This entry follows a search among 14 crystals that contain tellurium for a maximum zone-centre phonon frequency without LO shift of 257.3 cm⁻¹, to within 10.0 cm⁻¹. Each candidate was calculated in turn with PET-MAD-S 1.6 in UPET 0.3.1. The candidates are listed below together with their mean atomic mass, which was already available.

```
candidate    structure  mean atomic mass (u)
Zn5Te4Se           R3m                    92
Hg3Te2Se          Imm2                   156
WTeO6             Pmm2                    51
MgZn5Pb2Te8       P3m1                   112
Zn5CdTe5S         P3m1                    92
CdCu2SiTe4        Aem2                    97
ScPb2PTe6        Fm-3m                   126
Zn3TeSe2          P3m1                    80
AlGaTe3           C2/m                    96
K2YTe2F           Cmmm                    74
Hg6TeSe2S3        P3m1                   132
ZnHg2Te3         I-4m2                   142
WTeS6           P4/mmm                    63
SnPb4Te5        I4/mmm                   159
```

The choice is guided by earlier results for crystals that contain tellurium. In these, crystals with a higher mean atomic mass mostly have a lower maximum zone-centre phonon frequency without LO shift. The search begins with WTeO6, which gives 955.1 cm⁻¹. The result lies above the target. We therefore moved to a higher mean atomic mass and tried Hg3Te2Se (156 u), which gives 159.8 cm⁻¹. A straight-line estimate through the last two results lands at a mean atomic mass of about 143 u. Since ZnHg2Te3, at 142 u, is closest among the rest, it was run next and gave 172.4 cm⁻¹. Too low, so we looked for a lower mean atomic mass. The choice is ScPb2PTe6, whose mean atomic mass is 126 u, and the result is 215.3 cm⁻¹. A straight line through the last two results puts the target at a mean atomic mass of about 110 u. Of the crystals left, MgZn5Pb2Te8 comes nearest (112 u), and it gives 265.7 cm⁻¹. That settles it. This crystal is the one looked for, after five runs in total.